## Searching crystals of space group Fm-3m for a target effective electron mass

The task is to find which of 15 crystals of space group Fm-3m has an effective electron mass of 0.515 mₑ, within 0.010 mₑ. The effective electron mass is computed with LAK in VASP, one candidate at a time. Structural relaxation was done separately, with r2SCAN, ahead of the calculations reported here. The band gaps of the candidates, known from earlier calculations, are as follows:

```
candidate   band gap (eV)
Cs2AgSbBr6           1.31
KSn2BiO6             1.76
Li2AgSbBr6           1.23
Na2AgSbBr6           1.23
K2GeBr6              1.15
K2AuSbCl6            0.57
K3InCl6              4.65
K2InAuCl6            0.33
K2ScAuCl6            2.46
K3MoF6               2.14
Rb2AgSbBr6           1.28
Cs2RbAsBr6           3.23
BaSrHf2O6            4.49
K2AgSbBr6            1.26
Ba2ZrPbO6            2.78
```

We rely on a trend seen earlier for crystals of space group Fm-3m: where the band gap is larger, the effective electron mass is mostly larger as well. This helps decide which candidate comes next.

Run 1: K2GeBr6, giving 0.336 mₑ. Too low. We move to a crystal with a larger band gap, namely Cs2RbAsBr6 (3.23 eV), which gives 0.511 mₑ. Cs2RbAsBr6 meets the target with 0.511 mₑ.